### WO3 (ReO3 type): solving for the strain along [001] under uniaxial stress at a given volume per atom

Question: at which strain along [001] under uniaxial stress does the volume per atom of WO3 (ReO3 type) reach 13.82 Å³, within 0.03 Å³? We answer it with calculations using SevenNet-l3i5 in SevenNet. The available settings are -4.5, -3, -1.5 and 0 %. There are no runs at any other setting.

First run, at 0 %: 14.40 Å³. The value so far is too high. Since stretching a crystal usually gives it more volume, the next setting to try is -1.5 %, on the side that this points to. It gives 14.21 Å³. On a straight line through the last two results, the target sits at about -4.6 %. At -4.5 %, the nearest setting, we get 13.84 Å³. This lies within the tolerance of the target, and the search is done.